### Tuning Rb2PdCl4 (P4/mmm) to a wanted mean nearest-neighbour distance by varying the biaxial strain in the (001) plane

The question is at which biaxial strain in the (001) plane the mean nearest-neighbour distance of Rb2PdCl4 (P4/mmm) reaches 2.663 Å, within 0.001 Å. I answered it with PBE calculations in CP2K. Only the following settings are available for the runs: 0, +0.8, +1.6 and +2.4 %.

Starting at 0 %, the run gives 2.660 Å.

The value so far is too low. Since stretching a crystal usually moves its atoms apart, the next setting to try is +0.8 %, and that gives 2.664 Å. That is within the tolerance, so the search stops here.